The target is a transverse speed of sound of 3.1 km/s with a tolerance of 0.1 km/s, among 13 crystals of space group P-6m2. Calculations use MACE-MPA-0 in MACE, one candidate at a time.

The mean atomic mass of each candidate is already known:

```
candidate  mean atomic mass (u)
LaYSc2O6                     41
Hf6AlSiC4                    98
InAgSb2                     117
Mn6AuIr                      90
Co4PtGe                      84
Ni3SnBi                     101
CuRu3                        92
CrMoP2                       52
TiWSi2                       72
TaNb4N5                      62
TiAl6Co                      34
PtIr9                       193
La2Se2S                      94
```

Among crystals of space group P-6m2, a higher mean atomic mass has mostly gone with a lower transverse speed of sound in earlier results, and the search uses this.

Co4PtGe is calculated first and gives 2.1 km/s.

The value is too low. Moving to a lower mean atomic mass, we take CrMoP2, whose mean atomic mass is 52 u, and obtain 4.4 km/s.

Drawing a straight line through the last two points gives a mean atomic mass of about 70 u for the target. TiWSi2, with 72 u, is the nearest remaining candidate and gives 2.2 km/s.

The last two results, joined by a straight line, point to a mean atomic mass of roughly 64 u. Among those left, TaNb4N5 is closest at 62 u, and its result is 4.3 km/s.

The search ends without a match. Based on the results so far and the rule guiding the search, the wanted crystal should have a mean atomic mass between 62 u and 72 u, but none of the untried candidates falls in that range. The closest result was that of TiWSi2, at 2.2 km/s.